In this exercise, we look for the strain along [001] under uniaxial stress at which Au (fcc) has a transverse strain of 0.734 %, to within 0.070 %. The calculations use r2SCAN+D3(BJ) in GPAW 26.7.0. The settings you can choose from are -1.6, -0.8, +0.8 and +1.6 %, and nothing in between can be run.

Our first run is at −0.8 %. The result is 0.372 %. At this point the result is too low, and a crystal that is stretched in one direction usually shrinks across it. The search therefore continues with −1.6 %, which yields 0.748 %. We are within the tolerance now, so the search stops here after two runs. By interpolation, the setting for exactly 0.734 % is about −1.570 %.